Solution: choosing the share of Zr replaced by Hf that gives ZrO2 (P4_2/nmc) its wanted lattice parameter c

For ZrO2 (P4_2/nmc), find the share of Zr replaced by Hf at which the lattice parameter c comes to 5.262 Å within 0.003 Å. Each run is a calculation with SevenNet-0 in SevenNet 0.13.0. Only the following settings are available: 0, 25, 50, 75 and 100 %.

The first run, at 0 %, gives 5.311 Å. At the outermost setting the value was already too high. The remaining settings therefore all lie on one side, and 25 % comes next, giving 5.294 Å.

A straight line through the last two runs reaches the target at about 72 %. The nearest available setting is 75 %, which gives 5.261 Å. That result is close enough to the target of 5.262 Å, and the search stops after three runs.

Listed below, in order of execution, are the runs described so far.

```
share replaced (%)  c (Å)
0                   5.311
25                  5.294
75                  5.261
```